**Data for Mg2ZnO3 (I4/mmm): minimum direct gap against biaxial strain in the (001) plane**

Sought: the biaxial strain in the (001) plane that gives Mg2ZnO3 (I4/mmm) a minimum direct gap of 3.290 eV, within 0.010 eV. All runs were made with LDA in GPAW. Prior to these calculations, all structures were relaxed with PBEsol. No settings other than -1.6, -0.8, 0, +0.8 and +1.6 % were considered in the calculations.

At 0 %, the first run yields 3.355 eV.

This is too high, and the direction cannot be told from one run, so a second run is made at -1.6 %, giving 3.477 eV.

By a linear estimate from the last two runs, the target lies at about +0.85 %. The run is made at the nearest available setting, +0.8 %, and gives 3.294 eV.

The deviation from the target is within the tolerance. The search was therefore closed.